We look for the pressure that gives ZrMn4Al8 (I4/mmm) a volume per atom of 13.684 Å³, to within 0.040 Å³, using PET-OMat-S in UPET 0.3.1. The only settings we can calculate are 0, 2, 4, 6 and 8 GPa.

The run at 0 GPa gives 14.248 Å³. We know that pressure lowers the volume per atom. With the value too high, the next setting is 2 GPa, and it returns 14.037 Å³. A straight line through the last two runs reaches the target at about 5.3 GPa. The nearest available setting is 6 GPa, and it gives 13.680 Å³. The value is close enough to 13.684 Å³, so the search closes after three runs.